The aim is to find, among 13 crystals that contain hydrogen, a crystal with a maximum zone-centre phonon frequency without LO shift of 3466.1 cm⁻¹ within 60.0 cm⁻¹. Candidates are calculated one after another with rVV10 in the unnamed code.

The table lists the volume per atom of each candidate, taken from earlier calculations.

```
candidate,volume per atom (Å³)
H10C14SNO (P2_1/c),9.835
H5C5N3O (P-1),9.341
SnAs2H22C16Br6F2 (P-1),13.526
PbH9C3Cl (P2_1/m),11.578
PH2SeC8F3 (P-1),12.687
Au5HCl4 (I4/mmm),24.345
RbKAl2H8 (Cmmm),12.133
H3Se2C4NO (P-1),13.004
H3C8NOF2 (P2_1/c),10.085
PH2C8OF3 (P-1),11.779
H3C4N (P-1),9.740
H3C8N2O2 (P2_1),10.562
H2SeC10O2F4 (P-1),11.740
```

Earlier results for crystals that contain hydrogen show that those with a larger volume per atom mostly have a lower maximum zone-centre phonon frequency without LO shift. This guides the choice of candidates.

First in line is H3Se2C4NO, with a calculated value of 3059.1 cm⁻¹.

To bring the value up, the search moves to a smaller volume per atom. With 11.578 Å³, PbH9C3Cl is chosen, and it gives 3132.7 cm⁻¹.

Too low. A smaller volume per atom should help, so H3C8NOF2 (10.085 Å³) comes next and yields 3327.3 cm⁻¹.

Since the value is too low, we turn to H5C5N3O, with a smaller volume per atom of 9.341 Å³. The result is 3459.9 cm⁻¹.

That matches the target of 3466.1 cm⁻¹, so this is the crystal that was sought.